Target: a surface energy of 3.246 J/m² for Mo (bcc), within 0.003 J/m². Variable: thickness of a film with (111) faces. Method: MACE-MPA-0 in MACE 0.3.16. Only the settings 4.5, 5.4, 6.3 and 7.2 Å are accessible to the calculations.

Starting point: 4.5 Å, with a result of 3.048 J/m². Because the starting setting lies at the edge of the range and its result is too low, the remaining settings all lie on one side. Of these, 6.3 Å is run next and yields 3.239 J/m².

The direction was right, the step too short. A run at 7.2 Å gives 3.247 J/m². The value is within the tolerance. The search ends.